We want the Fermi velocity of MnS (NiAs type) to come to 2.624 ×10⁵ m/s, give or take 0.003 ×10⁵ m/s, and we look for the biaxial strain in the (10-10) plane that does this. Each run is a WC calculation in GPAW. The crystal structures were relaxed beforehand with a different method, PBEsol. Keep in mind that runs are possible only at -1, -0.5, 0, +0.5 and +1 %.

We begin with 0 %, which gives 2.599 ×10⁵ m/s. That is too low, and from a single run we cannot tell which way to go. A second run at −1 % gives 2.622 ×10⁵ m/s. Since this lies within the tolerance, we stop here.